Which of 10 crystals of space group P2/m has a maximum zone-centre phonon frequency without LO shift of 1032 cm⁻¹, within 30 cm⁻¹? Candidates are calculated one after another with PET-MAD-S 1.6 in UPET.

The table lists the volume per atom for each candidate, known from earlier calculations.

| candidate | volume per atom (Å³) |
|---|---|
| Ta5Nb | 18.18 |
| TaNbMo2 | 16.77 |
| AgMo3 | 15.99 |
| SiGe2SnO8 | 9.59 |
| AgAuB4C4 | 11.52 |
| SrLuAl4Ge4 | 21.46 |
| ZnGaHgAs2 | 21.11 |
| Li3AgB4C4 | 8.35 |
| Ti3WO8 | 10.62 |
| Ta2NbWSe8 | 22.15 |

Among crystals of space group P2/m, a larger volume per atom has mostly gone with a lower maximum zone-centre phonon frequency without LO shift in earlier results, and the search uses this to choose.

TaNbMo2 comes first. Its maximum zone-centre phonon frequency without LO shift is 202 cm⁻¹.

The value is below the target. A candidate with a smaller volume per atom, Li3AgB4C4 at 8.35 Å³, gives 1038 cm⁻¹.

With this result, the crystal sought has been found, and the search stops after two runs.